Question: which of 8 crystals of space group R-3 has an elastic constant C44 of 17.3 GPa, within 3.0 GPa? The elastic constant C44 is calculated with MACE-MPA-0+D3(BJ) in MACE, one candidate at a time. From earlier calculations, the candidates have the following volumes per atom:

```
candidate	volume per atom (Å³)
AlInO3	10.6
Ba6Na2TaBiO12	17.1
YAlO3	11.3
MgAsSe3	24.3
Li2NbSbO6	10.7
ScSiSe3	23.4
La2AlGaO6	11.4
La2MnCdO6	13.1
```

For crystals of space group R-3, a larger volume per atom has mostly gone with a lower elastic constant C44 in earlier results, and the choice follows this. The search starts with Ba6Na2TaBiO12, which gives 39.1 GPa. The value exceeds the target, so the choice moves to a larger volume per atom. ScSiSe3 (23.4 Å³) gives 15.8 GPa. The search is over: this is the crystal sought. Total: two runs.